Question: at which strain along [001] under uniaxial stress does the minimum direct gap of Si3SnO8 (P2/m) reach 2.91 eV, within 0.01 eV? Calculations with PBEsol in VASP answer it. Runs are possible only at the following settings: -1.5, -0.75, 0, +0.75 and +1.5 %.

Starting at 0 %, the result is 2.98 eV.

Too high. With one run the direction is unknown, so a second run is made at -0.75 %. It gives 3.02 eV.

A linear estimate from the last two runs gives about +1.31 %. The next run uses the nearest setting, +1.5 %, and gives 2.91 eV.

The target 2.91 eV is met within the tolerance, and the search ends.